### Si4SnC5 (R3m): setting the strain normal to the plane by biaxial strain in the (10-10) plane

The task: find the biaxial strain in the (10-10) plane at which the strain normal to the plane of Si4SnC5 (R3m) comes to -0.561 %, within 0.060 %. The runs use PBEsol in VASP. For this search, the available settings are -1.5, -0.75, +0.75 and +1.5 %. Values in between cannot be calculated.

Run one is at -1.5 %. It yields 0.619 %. We know that a crystal that is stretched in a plane usually gets thinner across it. The current value is too high. This points to +0.75 % as the next setting. The result is -0.286 %. By a straight line through the last two points, the target lies at about +1.43 %. The run at +1.5 %, the nearest setting, gives -0.559 %. This is within the tolerance. The search ends.